Selection from films with (110) faces that contain tellurium by electron affinity

Here the question is which of 8 films with (110) faces that contain tellurium reaches an electron affinity of 3.578 eV within 0.020 eV, answered by calculating one candidate at a time with PBE in GPAW 26.7.0. Structural relaxation had been carried out separately with PBEsol, prior to the calculations reported here.

Listed below is the band gap for each candidate, as known from earlier calculations.

| candidate | crystal structure | film | band gap (eV) |
|---|---|---|---|
| Hg2TeSe(110) | Pmc2_1 | 7.7 Å | 0.7 |
| CdTe(110) | zinc blende | 11.5 Å | 1.4 |
| HgTe(110) | zinc blende | 6.9 Å | 0.8 |
| PbTe(110) | rock salt | 13.6 Å | 0.7 |
| ZnTe(110) | zinc blende | 6.4 Å | 1.6 |
| BeTe(110) | zinc blende | 7.9 Å | 1.8 |
| Pb3TeSe2(110) | I4/mmm | 12.5 Å | 0.7 |
| ZnCdTe2(110) | I-42d | 8.9 Å | 1.7 |

Since, for films with (110) faces that contain tellurium, a larger band gap has mostly been found together with a smaller electron affinity, this trend served as a guide for the choice. The first candidate is BeTe(110), with a calculated electron affinity of 3.510 eV. Since the value falls short, a candidate with a smaller band gap comes next. That is ZnCdTe2(110) (1.7 eV), which gives 3.574 eV. This matches 3.578 eV within the tolerance, and the search ends with this crystal.